The goal is a lattice parameter c of 3.601 Å for ScRuP (P-62m), with a tolerance of 0.010 Å, and the setting we vary is the share of Sc replaced by Zr. Each run is a MACE-MPA-0 calculation in MACE. Runs exist for 0, 33.3, 66.7 and 100 %. Those are the only settings we can pick from.

We start at 66.7 % and get 3.731 Å. The result is too high. To find out which direction helps, we make a second run at 33.3 %, which comes out at 3.660 Å.

A linear estimate from the last two points puts the target near 6 %. So we go to 0 %, the closest available setting, and get 3.602 Å. Since this is within the tolerance of the target value, there is no need for another run.